For Ta2NbW2C5 (R-3m), we searched for the biaxial strain in the (0001) plane at which the density equals 13.430 g/cm³ to within 0.050 g/cm³, using PBEsol as implemented in VASP 6.6.1. Runs could be performed only at -3, -1.5, 0, +1.5 and +3 %.

The search begins at 0 %, with a result of 13.708 g/cm³. Our value is too high. We know that stretching a crystal usually lowers its density, so the next setting to try is +1.5 %, and it yields 13.465 g/cm³. With this, the target of 13.430 g/cm³ is met within the tolerance, and the search is finished after two runs.